For ZrNbPb2O6 (P4/mmm), the strain along [100] under uniaxial stress that gives a transverse strain of −0.6 %, within 0.1 %, is sought with PET-OMAD-S calculations in UPET. Only the settings -2.4, -1.2, +1.2 and +2.4 % are available for runs.

Run one: +2.4 %, with −0.9 %. Because a crystal that is stretched in one direction usually shrinks across it, a value that is too low points to −1.2 %. That setting gives 0.5 %. On a straight line through the last two points, the target lies at about +1.6 %. A run at the nearest setting, +1.2 %, gives −0.4 %. No available setting hits −0.6 %. The results for the neighbours +1.2 % and +2.4 % bracket it without either falling within tolerance. The best is +1.2 % at −0.4 %. Linear interpolation estimates about +1.7 %.